## Which of the point defects in crystals that contain caesium has the wanted change in volume per atom

This search looks among 11 point defects in crystals that contain caesium for one with a change in volume per atom of 4.6 %, within 0.3 %. Candidates are calculated one by one with r2SCAN in the unnamed plane-wave code.

The distance to the site's neighbours of every candidate is known from earlier calculations. We list them below.

```
candidate,crystal structure,defect,mean distance to neighbours (Å)
CsCuC2,P4_2/mmc,"P-doped, cell of 32 atoms",1.6257
Cs4Au6S5,P31m,25% Ba,3.9742
CsPH2O4,P2_1/m,"Si-doped, cell of 32 atoms",1.6251
Cs2PtI6,Fm-3m,16.7% Te,2.6451
CsAuBr3,I4/mmm,"Cl-doped, cell of 30 atoms",2.3223
CsAgF3,I4/mcm,"Rb-doped, cell of 30 atoms",3.0915
Cs2RbF3,Fmmm,"Se-doped, −1.2% biaxial strain in the (110) plane, cell of 30 atoms",3.2918
CsBe2BO3F2,R32,"P-doped, cell of 36 atoms",1.8263
Cs3Sb2Br9,P-3m1,"Ge-doped, cell of 28 atoms",2.7114
CsFeS2,Immm,"P-doped, cell of 32 atoms",2.1757
CsIO3,R3m,"N-doped, cell of 45 atoms",1.9108
```

For point defects in crystals that contain caesium, earlier results link the distance to the site's neighbours and the change in volume per atom. A larger distance to the site's neighbours mostly means a smaller change in volume per atom. The choice of candidates follows this rule.

First, P-doped CsFeS2 is calculated. The result is −0.1 %. This is under the target. Next is Si-doped CsPH2O4, with a smaller distance to the site's neighbours of 1.6251 Å. The result is 4.7 %. This is the crystal we were looking for. No more candidates are needed.